We sought the share of P replaced by As at which the shear modulus of AlGa2P3 (Cc) reaches 35.42 GPa to within 0.50 GPa, using MACE-MPA-0 calculations in MACE. Runs are available at 16.7, 50, 83.3 and 100 % and at no other settings.

An initial calculation at 16.7 % returned 41.94 GPa.

An extreme setting was used for the first run, and its value exceeded the target. The remaining candidates therefore all lay to one side of it. Moving to 50 % gave 38.73 GPa.

A straight line through the last two points reaches the target at about 84 %. The nearest available setting is 83.3 %, which gave 35.17 GPa.

The result is within the tolerance, and no further runs were needed. In total the search took three runs.